The question addressed was which of 14 films that contain silicon would have an ionisation energy of 9.08 eV with a tolerance of 0.20 eV. Calculations with HSE06@PBE in GPAW were performed on one candidate at a time. The atomic positions and cell shapes were taken from an earlier relaxation with LDA.

Previously calculated values of the band gap for the candidates were as follows.

\begin{tabular}{lrrr}
\hline
candidate & crystal structure & film & band gap (eV) \\
\hline
SiSn(0001) & R-3m & 20.6 Å, H-capped & 1.133 \\
SiGeN2O(010) & Cc & 5.6 Å & 3.406 \\
Si6PN5O3(110) & – & 14 Å, P at the surface & 2.922 \\
Si15P2N18(0001) & – & 7 Å, P at the surface & 2.781 \\
SnSiO4(010) & Cmmm & 9.6 Å & 3.210 \\
SiPbO4(100) & Pmn2\_1 & 6.0 Å & 1.753 \\
ZrSi3O8(100) & Cmmm & 8.9 Å & 3.999 \\
Si3N4(0001) & P6\_3/m & 7.2 Å & 3.299 \\
SiO2(001) & P4\_12\_12 & 5.2 Å & 5.289 \\
ZrSiO4(110) & I4\_1/amd & 9.3 Å & 6.475 \\
Si15Sb2N18(0001) & – & 7 Å, Sb at the surface & 2.352 \\
SiGe3(11-20) & R3m & 9.8 Å, H-capped & 1.605 \\
Ge2SiN4(010) & P2\_1/m & 7.5 Å & 2.222 \\
Si5S2O8(001) & – & 9 Å, S at the surface & 4.215 \\
\hline
\end{tabular}

Earlier work on films that contain silicon had shown a general tendency for a larger band gap to accompany a higher ionisation energy, and the search followed this tendency. The first candidate was SiGeN2O(010), whose ionisation energy came out as 7.20 eV. As the value fell short of the target, the next candidate was SiO2(001), whose band gap was larger at 5.289 eV. The result was 8.98 eV. This crystal satisfied the requirement of 9.08 eV, and the search closed after two runs.